The question is which of 11 crystals of two elements has a maximum zone-centre phonon frequency without LO shift of 218.5 cm⁻¹, within 20.0 cm⁻¹. We calculate the maximum zone-centre phonon frequency without LO shift with PBE+D3(BJ) in the unnamed code, one candidate at a time.

We start from the mean nearest-neighbour distance of each candidate, which earlier calculations provide:

```
candidate   structure  mean nearest-neighbour distance (Å)
TaCl5          P2_1/c                                 2.29
AlS            P6_3mc                                 2.31
HfO2        CdI2 type                                 2.11
PdRu3      Cu3Au type                                 2.69
Al4Te3           R-3m                                 2.85
BN           wurtzite                                 1.56
PtPb2           P-3m1                                 2.80
InSe              R3m                                 2.66
CdBi2          I4/mmm                                 3.31
Mo4Te3           R-3m                                 2.66
As2Se3           C2/m                                 2.53
```

For crystals of two elements, previous results suggest that the mean nearest-neighbour distance and the maximum zone-centre phonon frequency without LO shift tend to move in opposite directions: a larger mean nearest-neighbour distance mostly means a lower maximum zone-centre phonon frequency without LO shift. The search makes use of this.

The search begins with HfO2, with a maximum zone-centre phonon frequency without LO shift of 548.5 cm⁻¹.

The target lies lower, so we went to a crystal with a larger mean nearest-neighbour distance: InSe, at 2.66 Å, which gives 222.2 cm⁻¹.

This is within the tolerance, so this crystal is the one sought.